At what volume per atom does Ge (diamond) have a pressure of -3.7 GPa, within 0.5 GPa? This is determined by calculation, using revPBE in the unnamed code. Only the settings 22.567, 25.34, 25.51, 26.491 and 27.473 Å³ are available for calculation.

The first run, at 27.473 Å³, gives -4.9 GPa.

It is known that a smaller volume means a higher pressure. As the present value is too low, the next run uses 25.51 Å³, which returns -2.2 GPa.

Drawing a straight line through the two most recent results puts the target near 26.60 Å³. At 26.491 Å³, the closest available setting, the result is -3.7 GPa.

That lies within tolerance, and no further runs are needed.

For reference, all runs are tabulated below in chronological order.

| volume per atom (Å³) | pressure (GPa) |
|---|---|
| 27.473 | -4.9 |
| 25.51 | -2.2 |
| 26.491 | -3.7 |